## On the pressure required for a given lattice parameter c of Ce4Cu2AuPd (Pmmm)

At which pressure does the lattice parameter c of Ce4Cu2AuPd (Pmmm) come to 6.19 Å, within 0.01 Å? Calculations with MACE-MPA-0, carried out in MACE, are used to answer this. Calculations can be carried out only at the following settings: 0, 1, 2, 3 and 4 GPa.

The search begins at 0 GPa, where the result is 6.46 Å. With the value too high, the choice of the next setting follows from physics: pressure usually shortens the lattice parameters. The run at 2 GPa gives 6.30 Å. Drawing a straight line through the last two points puts the target near 3.4 GPa. The next run is therefore made at 3 GPa, the nearest available setting, and gives 6.24 Å. A straight line through the last two runs reaches the target at about 3.8 GPa. The nearest available setting is 4 GPa, which gives 6.19 Å. The target is thus met within the tolerance, and the search concludes after four runs.